The target was a lattice parameter a of 5.27 Å for LaAlO3 (R-3c), within 0.01 Å, reached by varying the pressure. The calculations used r2SCAN in VASP. Runs were possible only at 0, 3, 6, 9 and 12 GPa.

The search started at 0 GPa, which gave 5.36 Å. It is known that pressure usually shortens the lattice parameters. Because the current value was too high, 6 GPa was chosen next. It gave 5.31 Å.

A linear estimate from the last two runs put the target near 10.8 GPa. The run at 12 GPa, the closest setting available, gave 5.27 Å. That met the target of 5.27 Å within the tolerance, which closed the search.